## How the share of Se replaced by S changes the density of VCu3Se4 (P-43m)

We want the density of VCu3Se4 (P-43m) to equal 5.6 g/cm³, within 0.1 g/cm³. The setting we vary is the share of Se replaced by S. Each run is a PBEsol calculation in Quantum ESPRESSO 7.5. Keep in mind that only a few settings are available. They are 0, 25, 50, 75 and 100 %.

First we try 50 %. We obtain 4.9 g/cm³. This value is too low. One run does not tell us which way to go. So we make a second run at 0 %, which gives 5.6 g/cm³. That is what we wanted. The target of 5.6 g/cm³ is reached within the tolerance, and the search ends after two runs.